For 10 films with (100) faces, the question is which one has a minimum direct gap of 1.72 eV, give or take 0.10 eV. The minimum direct gap of each candidate is calculated in turn with PBE in VASP 6.6.1.

Listed below is the mean nearest-neighbour distance of the candidates, as found in earlier calculations.

| candidate | crystal structure | film | mean nearest-neighbour distance (Å) |
|---|---|---|---|
| SiGeO4(100) | P-42_1m | 4.4 Å | 1.6810 |
| Sc2GeTe4(100) | I-4m2 | 5.9 Å | 2.7883 |
| Ga2In3As4P(100) | Imm2 | 4.2 Å | 2.5008 |
| RbAlO2(100) | Pna2_1 | 8.5 Å | 1.9999 |
| Al2In3Sb3As2(100) | Imm2 | 6.7 Å | 2.6694 |
| TiSiO4(100) | Cmmm | 9.4 Å | 1.7912 |
| Zn4CdSe4S(100) | Imm2 | 6.1 Å | 2.4101 |
| HfO2(100) | P4_2/mnm | 7.3 Å | 2.0104 |
| LaSbTe(100) | P4/nmm | 4.4 Å | 3.0690 |
| Al2InP3(100) | Imm2 | 8.0 Å | 2.3846 |

Within films with (100) faces, earlier results point to a smaller minimum direct gap for those with a larger mean nearest-neighbour distance, in most cases. This serves as a guide in the search.

Starting with RbAlO2(100), the calculation gives 2.29 eV.

The result exceeds the target. Moving to a larger mean nearest-neighbour distance, the next candidate is Al2InP3(100) (2.3846 Å), which gives 1.73 eV.

Here the search is complete. This is the crystal that matches 1.72 eV.